We search 14 crystals of space group P2_1/c that contain oxygen for one with a band gap of 5.724 eV, within 0.200 eV, computing candidates one by one with HSE06@PBE in GPAW 26.7.0. Prior to these calculations, each structure was relaxed using PBE.

Known values of mean atomic mass for all candidates:

```
candidate  mean atomic mass (u)
ZrO2                      41.07
Y2MgZrO6                  38.93
ZrHfO4                    55.62
LaTaO4                    63.98
HfSiO4                    45.10
CaBHO3                    16.65
Y2ZrZnO6                  43.04
TeSeO6                    37.82
WO3                       57.96
RbPH2O4                   22.81
Na2TaSbO6                 44.47
Pb2Bi2O5                 101.37
LaNbO4                    49.30
Y2ZrHgO6                  56.56
```

Guiding the search is a trend seen earlier in crystals of space group P2_1/c that contain oxygen, whose members with a higher mean atomic mass mostly show a smaller band gap.

For Y2MgZrO6, the first candidate, the result is 5.941 eV.

Too high. Moving to a higher mean atomic mass, we try ZrO2 (41.07 u) and get 5.569 eV.

That matches the target of 5.724 eV, and the search among crystals stops here.